The goal is to find the pressure that brings the volume per atom of InTe (rock salt) to 28.139 Å³, with a tolerance of 0.100 Å³. Each run is a PBEsol calculation in VASP. The available runs cover 0, 1, 2 and 4 GPa, and no other settings.

We start at 0 GPa and get 29.233 Å³. At this point the result is too high, and pressure lowers the volume per atom. The search therefore continues with 2 GPa, which yields 28.144 Å³. We are within the tolerance now, so the search stops here after two runs.